The task is to find the biaxial strain in the (001) plane at which the density of Hf2TiGeO8 (Cm) reaches 6.41 g/cm³, within 0.01 g/cm³. This is determined by calculations with PBEsol in Quantum ESPRESSO. Permitted settings for the runs: -0.5, 0, +0.5 and +1 %.

Run 1 at 0 % gives 6.45 g/cm³. Given that the present value is too high and that stretching a crystal usually lowers its density, the appropriate next setting is +0.5 %. It gives 6.41 g/cm³. The target is reached at +0.5 % (6.41 g/cm³), after two runs.